Finding the biaxial strain in the (010) plane that gives Si3Ge4Sn (Amm2) a chosen density

For Si3Ge4Sn (Amm2) I look for the biaxial strain in the (010) plane at which the density comes to 4.45 g/cm³, within 0.01 g/cm³, using MACE-MPA-0 calculations in MACE 0.3.16. My calculations are limited to the following settings: -2.4, -1.2, 0, +1.2 and +2.4 %.

My first calculation is at −2.4 %. It gives 4.52 g/cm³. I have a value that is too high. Because stretching a crystal usually lowers its density, the next setting to try is 0 %, and it yields 4.39 g/cm³. From a straight line through the two latest points I estimate about −1.1 %. So I run at −1.2 %, the nearest setting available, and find 4.45 g/cm³. This is near enough to 4.45 g/cm³, and the search is finished.